## Searching crystals that contain scandium for a wanted effective electron mass

The question is which of 10 crystals that contain scandium has an effective electron mass of 0.61 mₑ, within 0.07 mₑ. The effective electron mass is calculated with LDA in the unnamed code, one candidate at a time. The band gap for each candidate, from earlier calculations:

<table>
<tr><th>candidate</th><th>structure</th><th>band gap (eV)</th></tr>
<tr><td>LaScNb2O8</td><td>C2</td><td>3.24</td></tr>
<tr><td>ScInN2</td><td>P-3m1</td><td>1.23</td></tr>
<tr><td>ScNbSiGeO8</td><td>I-4m2</td><td>3.23</td></tr>
<tr><td>ScInO3</td><td>R-3</td><td>3.39</td></tr>
<tr><td>ScAlGaInO6</td><td>R3</td><td>3.31</td></tr>
<tr><td>La3ScO6</td><td>Cm</td><td>3.50</td></tr>
<tr><td>ScAl2InN4</td><td>Pmmm</td><td>1.88</td></tr>
<tr><td>SrSc2ZrO6</td><td>R32</td><td>3.13</td></tr>
<tr><td>La2YScO6</td><td>Cm</td><td>3.45</td></tr>
<tr><td>YSc2In2N5</td><td>Imm2</td><td>0.91</td></tr>
</table>

The choice of candidates rests on earlier results for crystals that contain scandium: those with a larger band gap mostly have a larger effective electron mass.

ScNbSiGeO8 comes first. The calculation gives 2.10 mₑ.

Above the target. ScInN2 has a smaller band gap, 1.23 eV, and gives 0.19 mₑ.

The last two results give a linear estimate of about 1.67 eV for the band gap. Among the remaining candidates, ScAl2InN4 is nearest at 1.88 eV. It gives 0.34 mₑ.

The linear estimate from the last two results is a band gap of about 3.05 eV. The closest remaining candidate is SrSc2ZrO6, at 3.13 eV, giving 0.69 mₑ.

No crystal was found. Given the results so far and the rule that set the order of the search, the window for the band gap is 1.88 eV to 3.13 eV. None of the remaining candidates lies in that window. The closest result: SrSc2ZrO6, with 0.69 mₑ.